The goal is a crystal with an effective electron mass of 0.39 mₑ, within 0.01 mₑ. The candidates are 11 crystals that contain oxygen. We compute them one after another with LDA in FLEUR MaX-R8.1. We used structures relaxed previously with PBEsol. Earlier calculations give the band gap of each candidate, as listed below.

| candidate | band gap (eV) |
|---|---|
| ZnAlInO4 (R3m) | 1.85 |
| BaSb2O6 (P-31m) | 2.94 |
| SrZrO3 (cubic perovskite) | 3.26 |
| AlInO3 (R-3c) | 2.08 |
| ScAgO2 (P6_3/mmc) | 2.19 |
| KTaO3 (cubic perovskite) | 2.07 |
| Hf2GeSnO8 (C2/m) | 1.78 |
| SrHfO3 (cubic perovskite) | 3.64 |
| SrO (rock salt) | 3.15 |
| SiGeSn2O8 (Cmmm) | 1.37 |
| SrTiO3 (cubic perovskite) | 1.79 |

The choice of candidates follows a trend in earlier results for crystals that contain oxygen. There, a larger band gap mostly comes with a larger effective electron mass.

1. We compute Hf2GeSnO8 first and obtain 0.37 mₑ.
2. Since the value is below the target, we try ZnAlInO4, with a larger band gap of 1.85 eV. This gives 0.26 mₑ.
3. Against the rule of thumb, ZnAlInO4 increases the distance to the target. The band gap is thus not all that counts. Since the value is below the target, we try BaSb2O6, with a larger band gap of 2.94 eV. This gives 0.42 mₑ.
4. The value lies above the target, so we move to a smaller band gap. ScAgO2 has 2.19 eV and gives 0.59 mₑ.
5. The result for ScAgO2 moved away from the target, against the rule of thumb. The band gap is therefore not the only factor. The search continues. Since the value is above the target, we try KTaO3, with a smaller band gap of 2.07 eV. This gives 0.38 mₑ.

This crystal is therefore the one sought, and the search ends.